# Crystals of space group P-6m2: identification of a crystal with a specified volume per atom

Among 13 crystals of space group P-6m2, a crystal with a volume per atom of 8.261 Å³, within 0.400 Å³, was sought. The volume per atom was calculated for one candidate at a time with PBE in VASP. The following table lists the known mean atomic mass of each candidate.

| candidate | mean atomic mass (u) |
|---|---|
| Sc2ZnPbO6 | 45.8 |
| Cu2AgSn | 88.4 |
| CrMoB4 | 31.9 |
| Cs6IClO2 | 99.2 |
| GaCo4Bi | 85.7 |
| InCu4Ge | 73.6 |
| MgCr6Al2GaAs3 | 52.7 |
| Al2NiAg | 55.1 |
| Cr3Fe3Sn2 | 70.1 |
| Zn6GaSb | 73.0 |
| LaGaGe | 93.8 |
| Zn3InAs2P | 70.3 |
| In2CoNiCu2 | 79.1 |

The choice of candidates relied on earlier results for crystals of space group P-6m2, in which the volume per atom is mostly larger where the mean atomic mass is higher.

1. Starting with InCu4Ge, the volume per atom comes out as 14.822 Å³.
2. The result is too high. The next candidate, Al2NiAg, has a lower mean atomic mass (55.1 u) and gives 14.753 Å³.
3. This is above the target, so a crystal with a lower mean atomic mass was chosen next: Sc2ZnPbO6, whose mean atomic mass is 45.8 u. It gives 13.016 Å³.
4. Too high. Moving to a lower mean atomic mass, the next candidate is CrMoB4 (31.9 u), which yields 8.533 Å³.

With this result within the tolerance, the search is complete. It required four runs.